Control of mean nearest-neighbour distance in Sr2TiNbO6 (P4/mmm) by biaxial strain in the (001) plane

For Sr2TiNbO6 (P4/mmm), we seek the biaxial strain in the (001) plane that yields a mean nearest-neighbour distance of 2.1476 Å to within 0.0009 Å, by means of SevenNet-l3i5 calculations in SevenNet 0.13.0. The settings considered here are limited to -1.5, -1, -0.5 and 0 %.

The first calculation, at −0.5 %, gives 2.1493 Å.

The result to date is too high. It is established that stretching a crystal usually moves its atoms apart, so the search continues with −1 %, for which a value of 2.1447 Å is obtained. No admissible setting is found: −1 % and −0.5 % are neighbouring settings whose results bracket 2.1476 Å, but neither lies within the tolerance. The nearest result, 2.1493 Å, is obtained with −0.5 %, and a straight line between the two results reaches the target at about −0.68 %.